To find a band gap of 0.658 eV within 0.100 eV among 12 crystals that contain hydrogen, candidates are calculated one at a time with PBEsol in Elk. For all candidates, the mean atomic mass is known beforehand and listed below.

| candidate | structure | mean atomic mass (u) |
|---|---|---|
| HfH2 | I4/mmm | 60.17 |
| CdPtH6 | R-3 | 39.19 |
| Sr2OsH6 | Fm-3m | 41.28 |
| AgHF2 | R-3m | 36.72 |
| MgH2 | rutile | 8.77 |
| AuHgH3 | cubic perovskite | 80.12 |
| LuH2 | fluorite | 59.00 |
| CuH | wurtzite | 32.28 |
| BaAlSiH | P3m1 | 48.35 |
| AuH | wurtzite | 98.99 |
| ZrH | P4_2/mmc | 46.12 |
| K4H3F | Pm-3m | 22.30 |

Among crystals that contain hydrogen, a higher mean atomic mass has mostly gone with a smaller band gap in earlier results. The choice is guided by this. We start with HfH2, whose band gap comes out as 0.000 eV. Since the result is too low, we turn to a lower mean atomic mass and take BaAlSiH (48.35 u). It gives 0.626 eV. This result is within tolerance of the target, so this is the crystal sought.